**A wanted band gap among crystals that contain bismuth**

The search covers 10 crystals that contain bismuth. Goal: a band gap of 0.92 eV, within 0.04 eV. Each candidate is run separately with WC in GPAW. Structures come from an earlier relaxation with PBE.

The mean atomic mass is already known for every candidate:

```
candidate	structure	mean atomic mass (u)
Bi4TeSeO4	C2/m	111
Ca4BiAsO	I4mm	66
SnPbBiSb	R3m	164
AlInBi2	R3m	140
Ca4BiSbO	I4mm	72
Ca4BiPO	I4mm	59
TiZnBi2O6	P4mm	63
TaPb2BiO6	Fm-3m	90
Pd2BiSb	P-6m2	136
BiVO4	P-4m2	54
```

The choice rests on earlier results for crystals that contain bismuth. There, the band gap is mostly smaller where the mean atomic mass is higher.

The first candidate is AlInBi2. Its band gap comes out as 0.00 eV. The last result is below the target, so the search moves to a lower mean atomic mass. Ca4BiSbO, with 72 u, gives 0.92 eV. Done in two runs: this crystal is the one that was looked for.